**Finding the pressure that gives NiPtSi2 (Pmc2_1) a chosen mean nearest-neighbour distance**

Here the task is to find the pressure that brings the mean nearest-neighbour distance of NiPtSi2 (Pmc2_1) to 2.300 Å, with a tolerance of 0.002 Å. The runs are done with r2SCAN in the unnamed code. My calculations are limited to the following settings: 0, 5, 10 and 15 GPa.

To start, I take 0 GPa and get 2.316 Å. Since the value is too high and pressure usually brings the atoms closer together, I shift to 10 GPa. The result there is 2.285 Å.

Drawing a straight line through the last two results, I expect the target near 5.2 GPa. I take the closest available setting, 5 GPa, and get 2.300 Å. That is within the tolerance, so I stop here.